Searching crystals of space group P4/mmm for a wanted elastic constant C12

The question was which of 13 crystals of space group P4/mmm had an elastic constant C12 of 127.9 GPa, within 4.0 GPa. We calculated the elastic constant C12 one candidate at a time, with MACE-MPA-0+D3(BJ) in MACE 0.3.16.

We started from earlier results. The table gives the volume per atom for each candidate.

```
candidate  volume per atom (Å³)
HfTiPb2O6                13.284
CuAgCl2                  18.887
BaCaSn2O6                13.783
NaLaHf2O6                13.634
K2PtI4                   41.513
LaLuAl2O6                10.248
SrCaHf2O6                13.789
NaLaZr2O6                14.147
La2ZnSiO6                11.290
BaSrSO                   24.655
NaAgCl2                  21.379
Ba2YTaO6                 15.367
NaLaTi2O6                11.743
```

Earlier results for crystals of space group P4/mmm showed a pattern. Those with a larger volume per atom mostly had a lower elastic constant C12. This guided the choice. We started with NaLaHf2O6. It gave 80.8 GPa. That was too low. So a crystal with a smaller volume per atom came next: LaLuAl2O6, with 10.248 Å³. It gave 134.8 GPa. The linear estimate gave a volume per atom of about 10.681 Å³. La2ZnSiO6, at 11.290 Å³, was the nearest candidate left. Its result was 127.3 GPa. That was within the tolerance, so this crystal was the one sought. No more crystals were tried.